**Finding the biaxial strain in the (001) plane at which HfNi2Si2 (I4/mmm) reaches a target in-plane stress**

Which biaxial strain in the (001) plane gives HfNi2Si2 (I4/mmm) an in-plane stress of -1.87 GPa, to within 0.40 GPa? This is determined by calculations with PET-OMAD-S in UPET 0.3.1. The available settings are -2.4, -1.2, +1.2 and +2.4 %, and runs at any other setting are not possible.

Starting at +1.2 % gives 1.79 GPa. Because more stretching needs more tensile stress, a value that is too high calls for a move toward -2.4 %. That run gives -4.90 GPa.

A straight line through the last two runs reaches the target at about -0.8 %. The nearest available setting is -1.2 %, which gives -2.15 GPa. This matches the target within tolerance. Three runs in total.